To find the biaxial strain in the (0001) plane at which SnPbO2 (R3m) has a volume per atom of 17.7 Å³ (within 0.1 Å³), I ran a series of r2SCAN calculations with VASP 6.6.1. Only -3, -1.5, 0, +1.5 and +3 % are available as settings for the runs.

The search begins at 0 %, which gives 18.2 Å³.

Because stretching a crystal usually gives it more volume, a result that is too high points toward -3 %. Running that setting gives 17.7 Å³. This is close enough to the target of 17.7 Å³, and the search ends after two runs.